Calculations with PBE in VASP 6.6.1 were used to find the pressure at which WC (WC type) has a Drude plasma energy of 3.185 eV, within 0.009 eV. The settings at which runs are possible are limited to 0, 4, 8 and 12 GPa.

The search was started at 0 GPa, where 3.125 eV was obtained. Since the first run already used an extreme setting and its value came out too low, the search could only continue in one direction. The next run was made at 4 GPa, which gave 3.165 eV. The last step went the right way but not far enough, so 12 GPa, further on, was run next. It gave 3.258 eV. The results at 4 GPa and 12 GPa lie on either side of the target. A run at 8 GPa, in between, gave 3.212 eV. Neither 4 GPa nor 8 GPa gives a result within the tolerance, although the target of 3.185 eV lies between their results and no available setting lies between them. The closest value, 3.165 eV, was obtained with 4 GPa. The target would be reached at about 5.7 GPa on a straight line between the two.

The runs referred to above are summarised in the following table, in the order in which they were performed.

```
pressure (GPa)	Drude plasma energy (eV)
0	3.125
4	3.165
12	3.258
8	3.212
```